At which biaxial strain in the (11-20) plane does the density of GaAl3As4 (P-3m1) reach 5.257 g/cm³, within 0.008 g/cm³? Calculations with PBEsol in GPAW 26.7.0 answer this. Calculations are available only at the following settings: -3.6, -2.4, -1.2 and 0 %.

A first run at 0 % yields 5.088 g/cm³.

The value so far is too low. Since stretching a crystal usually lowers its density, the next setting should lie on the side this indicates, so we try −2.4 %. It gives 5.203 g/cm³.

If we draw a straight line through the last two results, it meets the target near −3.5 %. We run at −3.6 %, the closest setting available, and obtain 5.257 g/cm³.

This lies close enough to the target, and we stop here.

For reference, the runs described above are collected in the following table, in the order they were carried out.

| strain (%) | density (g/cm³) |
|---|---|
| 0 | 5.088 |
| −2.4 | 5.203 |
| −3.6 | 5.257 |